**Adjusting the share of Ti replaced by Ta to obtain a target lattice parameter b for Ti2ZnSi (Pmmm)**

The question addressed here was at which share of Ti replaced by Ta the lattice parameter b of Ti2ZnSi (Pmmm) would equal 3.839 Å to within 0.004 Å. It was answered with MACE-MPA-0 calculations in MACE. The grid of settings comprised 0, 25, 50, 75 and 100 % only.

The search began at 0 %, where the value was 3.812 Å.

The starting run was made at the end of the available range, and its value was too low. Only settings on one side were left, and 25 % was tried next. It gave 3.837 Å. This agreed with the target of 3.839 Å within the tolerance, and no more runs were needed after two runs.